# Search among crystals of space group Pmmm that contain platinum for a given maximum zone-centre phonon frequency without LO shift

Among 10 crystals of space group Pmmm that contain platinum, which one reaches a maximum zone-centre phonon frequency without LO shift of 254 cm⁻¹ within 4 cm⁻¹? PBEsol calculations in VASP 6.6.1 test one candidate at a time.

The mean atomic mass of the candidates, known in advance, is listed below.

| candidate | mean atomic mass (u) |
|---|---|
| FeCoNiPt | 92.14 |
| CoPdPtRu | 115.38 |
| FePdPt2 | 138.11 |
| Zn2NiPt | 96.13 |
| FeNiPt2 | 126.17 |
| TiPtSi2 | 74.78 |
| AlCo2Pt | 84.98 |
| Co2PdPt | 104.84 |
| FeNi2Pt | 92.08 |
| FeCo2Pt | 92.20 |

Among crystals of space group Pmmm that contain platinum, a higher mean atomic mass has mostly gone with a lower maximum zone-centre phonon frequency without LO shift in earlier results, and the search uses this as a guide.

1. The first candidate is CoPdPtRu, with a maximum zone-centre phonon frequency without LO shift of 234 cm⁻¹.
2. To raise the result, a crystal with a lower mean atomic mass is taken: Co2PdPt (104.84 u). Its result is 233 cm⁻¹.
3. Against the rule of thumb, Co2PdPt moved the result away from the target. The mean atomic mass alone does not decide the outcome. To raise the result, a crystal with a lower mean atomic mass is taken: FeCo2Pt (92.20 u). Its result is 253 cm⁻¹.

This crystal meets the target of 254 cm⁻¹ within the tolerance and is the one that was looked for.